This section shows how to search a set of 14 crystals of space group Pm for a maximum zone-centre phonon frequency without LO shift of 347.48 cm⁻¹, within 20.00 cm⁻¹. The maximum zone-centre phonon frequency without LO shift of each candidate is calculated in turn with PET-MAD-S 1.6 in UPET.

We already know the mean atomic mass of all candidates. It is listed below.

```
candidate	mean atomic mass (u)
Ti2PdPtSi4	63.7
Ti3TaSi4	54.6
Ga4Sb2AsP	78.5
Pd2Pt2Si3Ge	95.0
Al5Ga2InAs6N2	54.2
Cu2AgSn	88.4
Al2Ga4SbP5	50.8
Si11Sn5	56.4
Ga2Tl2SeS3	90.4
Zr3Hf5Si8	86.9
Zr4GeAs7	80.2
TiPt3Si3Ge	98.7
Mg3In3Si2	59.2
Si3Pb3N8	58.4
```

Among crystals of space group Pm, a higher mean atomic mass has mostly gone together with a lower maximum zone-centre phonon frequency without LO shift in earlier results. This helps us decide which candidate to try next.

To begin with, we calculate Zr4GeAs7 and find a maximum zone-centre phonon frequency without LO shift of 250.97 cm⁻¹.

Because this is too low, the next run is for Ga4Sb2AsP, a crystal with a lower mean atomic mass (78.5 u). It yields 339.57 cm⁻¹.

This is the crystal we were looking for, and the search ends here after two runs.